**Finding a crystal with a chosen maximum zone-centre phonon frequency without LO shift among crystals of four elements**

The question here is which of 13 crystals of four elements has a maximum zone-centre phonon frequency without LO shift of 769.3 cm⁻¹, within 20.0 cm⁻¹. The maximum zone-centre phonon frequency without LO shift is calculated one candidate at a time with SevenNet-l3i5 in SevenNet 0.13.0. For each candidate, the volume per atom is already known from previous calculations. The values are:

| candidate | structure | volume per atom (Å³) |
|---|---|---|
| Zr2HfTiSe8 | Amm2 | 27.2 |
| TiTa3NbC5 | R3m | 11.1 |
| Nb2Ag2Se3O3 | R3 | 19.0 |
| Al8CuPtRu6 | Pmmm | 13.7 |
| MgZnAl4O8 | Cm | 10.0 |
| La2TiVS6 | Fm-3m | 20.6 |
| Mg4Hg2TeSe5 | P3m1 | 29.4 |
| BaZr2GeO6 | Pmm2 | 15.2 |
| KLaZr2O6 | Amm2 | 14.8 |
| TiAl2PbO6 | R32 | 10.5 |
| AlCdSbSe | R3m | 30.0 |
| ZrHfNb2O8 | Pmm2 | 10.9 |
| Al4CoNiPt2 | Pm | 13.5 |

Since earlier results for crystals of four elements show that a larger volume per atom mostly goes with a lower maximum zone-centre phonon frequency without LO shift, the volume per atom serves as a guide in this search.

For KLaZr2O6, the first crystal calculated, the result is 722.9 cm⁻¹. The result lies below the target. We therefore move to a smaller volume per atom and calculate Al8CuPtRu6 (13.7 Å³), which yields 383.7 cm⁻¹. For Al8CuPtRu6 the value moved the wrong way, which shows that the volume per atom is not the only factor. The search continues from here. Since the value is too low, the next candidate is TiAl2PbO6, with a smaller volume per atom of 10.5 Å³. Its result is 780.4 cm⁻¹. The search is complete after three runs, with this crystal as the result.